This part records a search among 15 crystals of three elements for a maximum zone-centre phonon frequency without LO shift of 250.95 cm⁻¹, within 20.00 cm⁻¹. Each candidate was calculated on its own with PBEsol in VASP 6.6.1. Here are the candidates with their bulk modulus, as found in earlier calculations:

| candidate | structure | bulk modulus (GPa) |
|---|---|---|
| Ga3AlAs4 | P-43m | 70.2 |
| CuAgGe2 | P-3m1 | 93.5 |
| AlInO3 | R3c | 181.1 |
| LiZnP | half-Heusler | 70.3 |
| NbGaO4 | P2/c | 204.2 |
| RbCdP | P4/nmm | 28.6 |
| Al2NiO4 | spinel | 205.2 |
| KCoO2 | R-3m | 144.5 |
| PtGeO2 | R-3m | 164.4 |
| SnPbO3 | cubic perovskite | 162.9 |
| In4Sb3P | P-43m | 47.5 |
| TaVC | P3m1 | 249.9 |
| InCu2Au | P-3m1 | 115.6 |
| Al2CuRu3 | P-3m1 | 227.3 |
| LuNiP | half-Heusler | 130.7 |

The choice of candidates follows earlier results for crystals of three elements: there, those whose bulk modulus is higher mostly have a maximum zone-centre phonon frequency without LO shift that is higher as well.

First I calculated AlInO3 and got 676.38 cm⁻¹. That is too high, so I moved to a crystal with a lower bulk modulus: In4Sb3P, at 47.5 GPa. It gave 274.39 cm⁻¹. A straight line through the last two results puts the target at a bulk modulus of about 39.7 GPa. Of the candidates left, RbCdP comes nearest with 28.6 GPa, and it gave 248.15 cm⁻¹. Since this result is within the tolerance, I stopped here. This is the crystal the search was for.